We search for the share of Ge replaced by Si that brings the density of Ge3N4 (I-43d) to 5.8 g/cm³ within 0.1 g/cm³, using r2SCAN in the unnamed plane-wave code. The available runs cover 0, 33.3, 50, 83.3 and 100 % and no settings in between.

At 33.3 %, the first run yields 5.1 g/cm³. That is too low, and one run does not show which way to go, so the second run uses 83.3 %. It gives 3.9 g/cm³. A linear estimate from the last two results points to roughly 4 %, so the next run goes to 0 %, the closest available setting, and returns 5.8 g/cm³. That meets the target of 5.8 g/cm³ within the tolerance, and the search stops.